For GaCuSe2 (chalcopyrite), the uniaxial strain along x was sought at which the pressure equals -1.5 GPa to within 0.1 GPa, using the unnamed plane-wave code with PBEsol. Runs can be carried out at +0.75, +1.5, +2.25 and +3 % and at no other settings.

Starting at +0.75 % gave -0.5 GPa.

Because stretching a crystal lowers the pressure in it, a result that is too high indicates on which side the next setting lies. +1.5 % was therefore run, giving -1.0 GPa.

A straight line through the last two runs reaches the target at about +2.25 %. The nearest available setting, +2.25 %, gave -1.5 GPa.

This is within the tolerance of the target, and the search was ended after three runs.